The aim is to find the strain along [001] under uniaxial stress at which Pt3IrSi4 (Pm) has a density of 12.306 g/cm³ within 0.007 g/cm³, using PET-OMat-S calculations in UPET 0.3.1. Runs are available only at -3, -2, -1 and 0 %.

A first calculation at 0 % yields 12.258 g/cm³. The result so far is too low. Since stretching a crystal usually lowers its density, the next run uses -1 %, which gives 12.302 g/cm³. The search ends at -1 %, where the value of 12.302 g/cm³ is within tolerance.